**The strain along [0001] under uniaxial stress needed for a target uniaxial stress in FeB2 (P6/mmm)**

We want the strain along [0001] under uniaxial stress at which FeB2 (P6/mmm) has a uniaxial stress of 2.507 GPa, to within 0.400 GPa. To find it we run PBEsol in VASP at several settings. Calculations can be done at -2.4, -1.2, +1.2 and +2.4 %, and at no other setting.

We start at -1.2 % and get -2.639 GPa.

The current result is too low. It helps to recall that more stretching needs more tensile stress. Following that, we moved to +1.2 %, with a result of 2.606 GPa.

The result lies within the tolerance, and we stop the search at this point.